At what share of Sn replaced by Ge does the film height of Sn4Se3S5 (single layer) reach 3.252 Å, within 0.010 Å? Calculations with PBEsol in VASP 6.6.1 answer this. Calculations can be done for 0, 25, 50, 75 and 100 % and for no other setting.

At 0 %, the result is 3.384 Å. The result is too high, and the first run sat at the edge of the range. So only one direction is left. Running 50 % gives 3.285 Å.

Assuming a straight line through the last two runs, the target falls at about 67 %. The nearest setting, 75 %, gives 3.258 Å. This is within the tolerance. The search ends.